Runs in SIESTA 5.4.2 with PBEsol are used to find the biaxial strain in the (0001) plane at which the density of NbInC2 (P6_3mc) comes to 6.616 g/cm³, to within 0.020 g/cm³. The available settings are -4.5, -3, -1.5 and 0 %, and no others.

First run at 0 %: the result is 6.312 g/cm³. −1.5 % is tried next because the value so far is too low and stretching a crystal usually lowers its density. The result is 6.406 g/cm³. A straight line through the two latest points meets the target at roughly −4.9 %. Next is −4.5 %, the nearest available, giving 6.614 g/cm³. That is within the tolerance, so the search ends here.